We look for a crystal among 12 films with (001) faces whose electron affinity is 4.485 eV, to within 0.200 eV. Each candidate is calculated in turn with r2SCAN+rVV10, using the unnamed code. The following table lists the band gap of each candidate, taken from earlier calculations.

| candidate | crystal structure | film | band gap (eV) |
|---|---|---|---|
| PbS(001) | rock salt | 9.0 Å | 1.231 |
| CdO(001) | rock salt | 9.4 Å | 0.278 |
| BeO(001) | P4_2/mnm | 12.1 Å | 6.129 |
| SrGeF6(001) | Fm-3m | 12.6 Å | 6.828 |
| TiO2(001) | I4_1/amd | 7.2 Å | 1.919 |
| MgO(001) | rock salt | 12.6 Å | 4.239 |
| ZrSiO4(001) | I4_1/a | 10.5 Å | 4.558 |
| NaMgF3(001) | Pnma | 10.7 Å | 6.816 |
| ZnMoO4(001) | P2/c | 9.7 Å | 3.052 |
| TaInO4(001) | P2/c | 10.4 Å | 3.334 |
| MoPbO4(001) | I4_1/a | 9.2 Å | 2.737 |
| NbNiO4(001) | P2/c | 9.9 Å | 0.574 |

Since earlier results for films with (001) faces show that a larger band gap mostly goes with a smaller electron affinity, the band gap serves as a guide in this search. Starting with MgO(001), we obtain an electron affinity of 1.225 eV. Since the value is too low, the next candidate is NbNiO4(001), with a smaller band gap of 0.574 eV. Its result is 7.000 eV. A straight line through the last two results places the target at a band gap of about 2.170 eV. The closest remaining candidate is TiO2(001) (1.919 eV), which gives 4.567 eV. It matches the target of 4.485 eV within the tolerance, and the search stops after three runs.